# Minimum direct gap of Si4GeC5 (I-4) as a function of strain along [110] under uniaxial stress

At which strain along [110] under uniaxial stress does Si4GeC5 (I-4) reach a minimum direct gap of 1.586 eV, within 0.020 eV? Runs with PBEsol in VASP answer this. We can compute at -3, -2, -1 and 0 %, and at no setting in between.

Starting at 0 %: 1.970 eV.

Run one sat at the edge of the available settings and came out too high. With one side left to search, -2 % is next. Result: 1.716 eV.

Straight-line estimate: -3.0 %. Next run at -3 %, the nearest available, returns 1.587 eV.

This is within tolerance of the target, so the search ends.